Goal: among 13 crystals that contain lead, find one whose formation energy is −2.9277 eV/atom, allowing 0.0900 eV/atom either way. We run MACE-MPA-0 in MACE for one candidate at a time.

We start from the volume per atom of the candidates, which earlier calculations have already provided.

```
candidate     structure  volume per atom (Å³)
RuPbO3           I4/mcm                 12.75
Pb5TeSe2S2         R-3m                 29.99
CaZrTiPbO6         P4mm                 13.79
SnPb5Se2S4         Cmmm                 27.89
LuNbPb2O6         Fm-3m                 14.60
BePbS2              R3m                 22.48
Pb6SeS5            C2/m                 27.76
SiGePbO6             P2                 17.77
CaHfSnPbO6         Pmm2                 14.13
BaSrHfPbO6        F-43m                 15.22
Si2Ge5Sn2Pb          C2                 26.25
Mg4SiPbO8         F-43m                 11.14
SnPbBi2Cl2O4       Amm2                 19.97
```

Earlier results for crystals that contain lead show that those with a larger volume per atom mostly have a higher formation energy. We use that to pick the next candidate.

First up is BaSrHfPbO6, with a formation energy of −2.6632 eV/atom. To bring the value down, we choose a crystal with a smaller volume per atom, namely CaZrTiPbO6 (13.79 Å³). The result is −2.9025 eV/atom. The result falls inside the tolerance, so this crystal is the one we were after.